Question: what strain along [010] under uniaxial stress gives Cr3Se4 (C2/m) a volume per atom of 19.514 Å³, within 0.020 Å³? The runs below use MS2 as implemented in VASP. Runs are available at -2, -1, 0, +1 and +2 % and at no other settings.

Run one, at 0 %: 19.618 Å³. So far the result is too high. Because stretching a crystal usually gives it more volume, the next run used −2 %. It gives 19.410 Å³. A straight line through the last two runs reaches the target at about −1.0 %. The nearest available setting is −1 %, which gives 19.517 Å³. The value is close enough to 19.514 Å³, so I end the search after three runs.